The aim is to find the biaxial strain in the (0001) plane at which the mean nearest-neighbour distance of Ga2AsN (R3m) reaches 2.100 Å, within 0.001 Å. This is determined by calculations with r2SCAN in VASP. Calculations are available only at the following settings: -0.8, 0, +0.8 and +1.6 %.

The search starts at 0 %, with a result of 2.095 Å. It is known that stretching a crystal usually moves its atoms apart. As the value was too low, the search moved to +1.6 %, and the result was 2.106 Å. A linear estimate based on the last two runs points to about +0.73 %, and the nearest available setting, +0.8 %, yields 2.100 Å. The result agrees with the target of 2.100 Å within the tolerance, so no further runs were made.